Among 14 crystals of three elements, a crystal with a minimum direct gap of 4.53 eV, within 0.10 eV, is sought. Calculations with PBE+D3(BJ) in Quantum ESPRESSO are carried out for one candidate after another. The crystal structures had been relaxed with PBE before these calculations.

Known values of the mean atomic mass for the candidates are given in the following table.

<table>
<tr><th>candidate</th><th>structure</th><th>mean atomic mass (u)</th></tr>
<tr><td>GaAlP2</td><td>P3m1</td><td>39.66</td></tr>
<tr><td>MgZnO2</td><td>P-6m2</td><td>30.42</td></tr>
<tr><td>SnCO4</td><td>Cc</td><td>32.45</td></tr>
<tr><td>SrSnO3</td><td>I4/mcm</td><td>50.87</td></tr>
<tr><td>AlCuTe2</td><td>I-42d</td><td>86.43</td></tr>
<tr><td>SrSnO3</td><td>cubic perovskite</td><td>50.87</td></tr>
<tr><td>Cs2SnCl6</td><td>Fm-3m</td><td>66.36</td></tr>
<tr><td>K4CdP2</td><td>R-3m</td><td>47.25</td></tr>
<tr><td>Mg2SnO4</td><td>Imma</td><td>33.05</td></tr>
<tr><td>GaPO4</td><td>P3_121</td><td>27.45</td></tr>
<tr><td>GeSnO4</td><td>Cc</td><td>42.56</td></tr>
<tr><td>Li4AgCl5</td><td>R-3m</td><td>31.29</td></tr>
<tr><td>Ga2InN3</td><td>Cm</td><td>49.38</td></tr>
<tr><td>NaAg4Br5</td><td>C2/m</td><td>85.40</td></tr>
</table>

The choice was guided by earlier results for crystals of three elements, in which the minimum direct gap is mostly smaller where the mean atomic mass is higher. The calculation for the first candidate, MgZnO2, yields 1.94 eV. With the result too low, GaPO4 is taken next, as its mean atomic mass of 27.45 u is lower. It gives 4.57 eV. The target 4.53 eV is thereby met, so this crystal was taken as the one looked for.